To find which of 11 crystals that contain tungsten reaches a c-axis Drude plasma energy of 6.2 eV (within 0.2 eV), I ran PBE in GPAW on one candidate after another.

For each candidate, the volume per atom is known from earlier calculations and is shown below.

| candidate | structure | volume per atom (Å³) |
|---|---|---|
| TiAl2W | I4/mmm | 15.644 |
| TaWGe | P3m1 | 17.554 |
| TaW2 | I4/mmm | 16.713 |
| TiAl2W | P4/mmm | 15.831 |
| WMo2C3 | R32 | 10.421 |
| W2Mo | I4/mmm | 15.996 |
| WC | WC type | 10.512 |
| TaWC | P3m1 | 13.262 |
| TaWN | P3m1 | 12.966 |
| TiWC | P3m1 | 12.628 |
| WSi2C3 | P3m1 | 11.284 |

Earlier results for crystals that contain tungsten suggest that the c-axis Drude plasma energy is mostly higher when the volume per atom is larger. That guided my choice.

I started with WMo2C3, which gives 2.6 eV.

That is too low. The next candidate has a larger volume per atom. It is TiAl2W (I4/mmm), at 15.644 Å³, and it gives 5.6 eV.

A linear estimate from the last two results gives a volume per atom of roughly 16.689 Å³, so I went with TaW2 (16.713 Å³), the closest left, and got 6.1 eV.

So this is the crystal I was looking for.